Among 9 gold-doped crystals, one with a substitution energy of 0.32 eV, within 0.03 eV, was to be found. Candidates were calculated one at a time with PET-OMat-S in UPET 0.3.1. The table below gives the distance to the site's neighbours for each candidate, as obtained in earlier calculations.

```
candidate,crystal structure,defect,mean distance to neighbours (Å)
Pd3Ru3Re2,C2/m,"Au-doped, cell of 32 atoms",2.797
InPd3,I4/mmm,"Au-doped, cell of 32 atoms",2.882
Y2NiPtBi2,R3m,"Au-doped, cell of 24 atoms",2.961
MoN,P6_3/mmc,"Au-doped, cell of 32 atoms",2.361
InAg,WC type,"Au-doped, cell of 36 atoms",3.154
Mg6InAg,P4/mmm,"Au-doped, cell of 32 atoms",3.095
CdSiAs2,I-42d,"Au-doped, cell of 40 atoms",2.568
NiPt,P4/mmm,"Au-doped, cell of 32 atoms",2.692
SrZn2Sb2,P-3m1,"Au-doped, cell of 30 atoms",2.887
```

The candidates were chosen with the help of earlier results for gold-doped crystals, in which a larger distance to the site's neighbours mostly goes together with a lower substitution energy.

The first calculation was done for Au-doped Mg6InAg and gave a substitution energy of -0.78 eV. Too low, so the search moved to a smaller distance to the site's neighbours, choosing Au-doped Y2NiPtBi2 at 2.961 Å. It gave -0.12 eV. The last two results, joined by a straight line, reach the target at a distance to the site's neighbours of about 2.872 Å. The candidate nearest to this, Au-doped InPd3 (2.882 Å), gave 0.08 eV. A straight line through the last two results puts the target at a distance to the site's neighbours of about 2.787 Å. Of the candidates left, Au-doped Pd3Ru3Re2 comes nearest (2.797 Å), and it gave 0.34 eV. This crystal is therefore the one that was looked for, and the search was ended there.